# Selecting from crystals of space group P6_3/mmc by minimum direct gap

The aim is to find, among 11 crystals of space group P6_3/mmc, one with a minimum direct gap of 3.584 eV (tolerance 0.200 eV). Each candidate is calculated in turn with HSE06 in VASP 6.6.1. These calculations use structures relaxed with PBE.

Candidates and their mean atomic mass, known beforehand:

| candidate | mean atomic mass (u) |
|---|---|
| Cs2Pt | 154 |
| AlAgO2 | 42 |
| CaS | 36 |
| AuCl | 116 |
| RbLiTe2 | 87 |
| SiO2 | 20 |
| SnO2 | 50 |
| MgO | 20 |
| BaAgAs | 107 |
| GeO2 | 35 |
| KLiTe2 | 75 |

Earlier results for crystals of space group P6_3/mmc show that those with a higher mean atomic mass mostly have a smaller minimum direct gap, which guides the choice.

1. For SiO2, the first candidate, the result is 7.106 eV.
2. Since the value is too high, we pick RbLiTe2 with its higher mean atomic mass (87 u) and obtain 0.762 eV.
3. From a straight line through the last two points, the mean atomic mass should be near 57 u. We choose SnO2, with 50 u, and obtain 3.159 eV.
4. A linear estimate from the last two results points to a mean atomic mass near 43 u, so we take AlAgO2 (42 u), the nearest remaining, and get 3.939 eV.

No untried candidate has a mean atomic mass between 42 u and 50 u, the range indicated by the results and the search rule. The search therefore ends after four runs without a match, with AlAgO2 closest at 3.939 eV.